Which of 8 films with (110) faces has an electron affinity of 1.626 eV, within a tolerance of 0.100 eV? To answer this, the electron affinity of individual candidates is calculated in turn with PBEsol in VASP. Earlier calculations provide the band gap for every candidate. These values are collected below.

| candidate | crystal structure | film | band gap (eV) |
|---|---|---|---|
| AlAgS2(110) | I-42d | 9.9 Å | 2.02 |
| Zn2TeSe(110) | – | 8 Å, Te at the surface | 1.65 |
| Mg2SeS(110) | P4/mmm | 13.3 Å | 2.23 |
| Rb2IBr(110) | P4/mmm | 10.6 Å | 4.03 |
| Ga2InN3(110) | – | 10 Å, In at the surface | 0.17 |
| Rb2Ag5Br7(110) | – | 14 Å, Rb at the surface | 0.85 |
| PbTe(110) | rock salt | 11.4 Å | 0.25 |
| InTe(110) | C2/m | 8.3 Å | 0.39 |

Among films with (110) faces, a larger band gap has generally been found to accompany a smaller electron affinity in earlier results. The selection of candidates is guided accordingly.

As the first candidate, Ga2InN3(110) is calculated, yielding an electron affinity of 4.590 eV. The result is above the target, which points to a crystal with a larger band gap. For Rb2IBr(110), with a band gap of 4.03 eV, the value obtained is 1.681 eV. The deviation from the target lies within the tolerance. This crystal is accordingly the one sought, found after two runs.